Here the question is which of 17 crystals that contain zirconium reaches a formation energy of -2.8807 eV/atom, give or take 0.1000 eV/atom. The formation energy is computed for one candidate at a time, with r2SCAN in VASP 6.6.1. The table below gives the mean nearest-neighbour distance for each candidate, taken from earlier calculations.

```
candidate    structure  mean nearest-neighbour distance (Å)
Zr3HfSi4Se4       I4mm                                2.673
Zr3CN2        P6_3/mmc                                2.299
Zr3VRuMoSi3         Pm                                2.599
SrZr2PbO6         Cmmm                                2.205
SrZrAl2O6          R32                                1.958
ZrTi4N5           Immm                                2.125
ZrHfO4        I4_1/amd                                2.187
ZrHfRu2N4         P2/m                                2.190
ZrTiSe4          P-4m2                                2.621
Zr3As4           I-43d                                2.788
ZrMoO5            I4mm                                1.862
Zr10AlGaSi6      P-31m                                2.755
Sr2ZrPbO6         I4/m                                2.197
Mg2ZrSnO6        Fm-3m                                2.173
ZrHf2Pb3O9          Cm                                2.111
ZrHfGe2O6         P4mm                                2.044
BaCaZrTiO6       F-43m                                2.154
```

Earlier results for crystals that contain zirconium show that those with a larger mean nearest-neighbour distance mostly have a higher formation energy, and we use this to guide the choice.

We start with BaCaZrTiO6, which gives -3.4836 eV/atom.

This is too low, so we move to a crystal with a larger mean nearest-neighbour distance: Zr3CN2, with 2.299 Å. It gives -1.5887 eV/atom.

From a straight line through the two most recent results, the target corresponds to a mean nearest-neighbour distance of about 2.200 Å. The closest remaining crystal is Sr2ZrPbO6 (2.197 Å), with a result of -2.7875 eV/atom.

This crystal therefore meets the target of -2.8807 eV/atom, and the search is complete.